This study searches for the share of Al replaced by In that brings the band gap of Al2O3 (R-3c) to 1.14 eV, to within 0.20 eV, using PBEsol calculations in the unnamed code. Only the settings 0, 25, 50, 75 and 100 % were available for the runs.

The search begins at 75 %, with a result of 1.74 eV. This is too high, and a single run does not show which direction to go, so a second run is made at 50 %. It gives 2.43 eV. According to a straight line through the previous two runs, the target lies at about 97 %. At 100 %, the setting closest to this, the calculation gives 1.11 eV. The value is close enough to the target, and the search ends after three runs.